Problem: determine the strain along [0001] under uniaxial stress that gives InAlN2 (P3m1) a minimum direct gap of 1.008 eV ± 0.010 eV. Method: LDA, as run in Elk. The structures were not relaxed with the method used here but were obtained earlier with PBEsol. Calculations are available only at the following settings: -1.5, -0.75, 0, +0.75 and +1.5 %.

The first run, at +1.5 %, gives 0.886 eV. An extreme setting was used first, and the value it produced is below the target. Because no setting lies further out, the search proceeds inward to 0 %, which gives 1.013 eV.

This agrees with the target of 1.008 eV to within the tolerance, which ends the search after two runs. Interpolation between the calculated points puts exactly 1.008 eV near +0.059 %.